At which pressure does the minimum direct gap of CdTe (wurtzite) come to 0.748 eV, within 0.020 eV? I used PBEsol calculations in VASP 6.6.1 to find out. Calculations are possible at 0, 1.5, 3, 4.5 and 6 GPa only, and at no other setting.

A first calculation at 0 GPa gives 0.684 eV.

At the extreme setting used first, the result was too low. I therefore turned to the remaining side and ran 1.5 GPa, which gives 0.784 eV.

The target of 0.748 eV lies between the results for 0 GPa and 1.5 GPa, two neighbouring settings, but neither result is within the tolerance. The closer of the two is 1.5 GPa, with 0.784 eV. A straight line between the two results reaches 0.748 eV at about 1.0 GPa.